This example searches among 11 single layers. The goal is an ionisation energy of 7.3 eV, within 0.1 eV. Each run calculates one candidate with PBE+D3 in GPAW. The structures used here come from an earlier relaxation with PBE.

Start with what is known. Earlier calculations give the following band gaps for the candidates.

```
candidate    band gap (eV)
Sb4SeS5                0.7
BiSb5Te9               0.7
Sb2Te3                 0.8
Be2SnSe6O              1.4
BiI3                   2.6
BiSb5Se9               0.5
BiCl3                  3.3
Sb4Se5S                0.5
Ga2In4Se3S3            1.5
GeS                    1.8
BiBr3                  3.0
```

For single layers, earlier results link the two properties: a larger band gap mostly comes with a higher ionisation energy. This tells us which candidate to try. The search begins with Sb2Te3, which gives 4.8 eV. The value falls short of the target. Next is BiCl3, with a larger band gap, namely 3.3 eV. The calculation gives 7.8 eV. A straight line through the last two results puts the target at a band gap of about 2.9 eV. Of the crystals left, BiBr3 comes nearest, with 3.0 eV. It gives 7.3 eV. The search ends here, since this crystal is the one we looked for.